Among 11 crystals of space group Pm, we look for a formation energy of -0.61 eV/atom, within 0.10 eV/atom, and run r2SCAN in VASP 6.6.1 on one candidate at a time.

From earlier calculations, the mean nearest-neighbour distance of each candidate is known:

```
candidate    mean nearest-neighbour distance (Å)
Si4Sn3C                                     2.24
Pd4Ir4Si7Ge                                 2.41
Nb5Pt3Si8                                   2.49
Ti2NbWO8                                    1.96
HfTi2SiO8                                   1.89
TaNbAs2                                     2.52
Ta2W2Si7Ge                                  2.63
PdPtIr2Si4                                  2.41
Y2Sc5InN8                                   2.28
HfPt3Si4                                    2.47
CuAgPdSn                                    2.75
```

The search draws on earlier results for crystals of space group Pm, in which the formation energy is mostly higher where the mean nearest-neighbour distance is larger.

For TaNbAs2, the first candidate, we obtain a formation energy of -0.14 eV/atom. Too high. The next candidate, Pd4Ir4Si7Ge, has a smaller mean nearest-neighbour distance (2.41 Å) and yields -0.64 eV/atom. The search therefore ends with this crystal after two runs.